**Picking a crystal by maximum zone-centre phonon frequency without LO shift among crystals with the hcp structure**

Among 9 crystals with the hcp structure, I looked for one with a maximum zone-centre phonon frequency without LO shift of 73 cm⁻¹, give or take 6 cm⁻¹. Each candidate was calculated separately with MACE-MPA-0 in MACE.

Here is the volume per atom for each candidate, taken from earlier calculations:

```
candidate,volume per atom (Å³)
Pd,15.6
Mo,16.2
Lu,29.1
Cu,12.0
Hf,22.4
Fe,10.1
Ta,18.6
In,27.4
Ti,17.3
```

Looking at earlier results for crystals with the hcp structure, those with a larger volume per atom tend to have a lower maximum zone-centre phonon frequency without LO shift. I used that to pick candidates. In comes first, at 96 cm⁻¹. That's above the target. Next is Lu, whose volume per atom is larger at 29.1 Å³, and it gives 71 cm⁻¹. It's within the tolerance, so this is the one. Total: two runs.